# Adjustment of biaxial strain in the (11-20) plane to reach the required band gap of ScZnInO4 (R3m)

The task was to find the biaxial strain in the (11-20) plane at which the band gap of ScZnInO4 (R3m) reached 1.68 eV, within 0.01 eV. This was determined with LDA calculations in CP2K. The structures were not relaxed in these runs. They had been relaxed earlier with r2SCAN. Runs were restricted to 0, +0.75, +1.5 and +2.25 %.

At +1.5 %, the initial run yielded 1.58 eV. This was too low. With only one run, the direction was not yet known, so a second run was made at 0 %. It gave 1.69 eV. The result met the target of 1.68 eV within the tolerance, so no further runs were made.